The question here is which pressure brings the volume per atom of Ti2SiPbO8 (P3m1) to 23.274 Å³, with a tolerance of 0.050 Å³. The runs were done with r2SCAN in the unnamed code. The set of possible settings is limited to 0, 1, 2, 3 and 4 GPa.

The search begins with a run at 0 GPa, which gives 24.168 Å³. The current result is too high. We know that pressure lowers the volume per atom, so we move to 1 GPa, and the value there is 23.923 Å³. A straight line through the two latest results hits the target at about 3.6 GPa. The closest setting is 4 GPa, with a result of 23.266 Å³. This meets the target of 23.274 Å³ within the tolerance, so no further runs are needed. In total the search took three runs.

All of the runs mentioned so far are collected below in the order they were made.

```
pressure (GPa)  volume per atom (Å³)
0                             24.168
1                             23.923
4                             23.266
```